Adjusting the number of layers to set the minimum direct gap of SnO (Pnma)

For SnO (Pnma), we searched for the number of layers yielding a minimum direct gap of 2.27 eV within 0.03 eV, with each run calculated at the rVV10 level in VASP 6.6.1. Runs can be carried out only at 1, 2, 3 and 4 layers, with no intermediate settings.

The first run, at 2 layers, gives 2.44 eV. With the value above the target and only one point available, we added a run at 3 layers, which yields 2.29 eV. This agrees with the target of 2.27 eV within the tolerance, and the search therefore ends here.